Searching crystals of two elements for a target effective electron mass

Here we go through 13 crystals of two elements, calculating the effective electron mass of one at a time with r2SCAN+rVV10 in VASP, until one reaches 0.78 mₑ within 0.09 mₑ. The crystal structures were relaxed beforehand with r2SCAN+D3(BJ).

Earlier calculations give the minimum direct gap for every candidate, as listed here.

```
candidate  structure  minimum direct gap (eV)
HgBr2         Cmc2_1                     2.65
SBr             Aea2                     2.35
SCl             Aea2                     2.89
As2Se3          Pnma                     0.95
SnO           Pmn2_1                     2.33
SiSe2           Ibam                     2.26
WSe3          P4/ncc                     0.58
PbF4          I4/mmm                     2.71
GeF4            C2/c                     6.46
SnF4            C2/c                     3.54
BiI             C2/m                     0.95
HgCl2         Cmc2_1                     3.29
HgI2          Cmc2_1                     2.39
```

For crystals of two elements, earlier results suggest that the minimum direct gap and the effective electron mass tend to rise together. That helps in choosing which candidate to try.

We start with HgBr2, which gives 0.39 mₑ. The result is below the target. Next is HgCl2, with a larger minimum direct gap of 3.29 eV, which gives 0.52 mₑ. This is too low, so we go to a crystal with a larger minimum direct gap: SnF4, whose minimum direct gap is 3.54 eV. It gives 0.44 mₑ. This goes against the rule of thumb, since SnF4 moved away from the target. The minimum direct gap is clearly not the only factor, and the search goes on. Since the value is too low, we move to GeF4, which has a larger minimum direct gap (6.46 eV). The result is 0.70 mₑ. This crystal meets the target of 0.78 mₑ, so the search stops after four runs.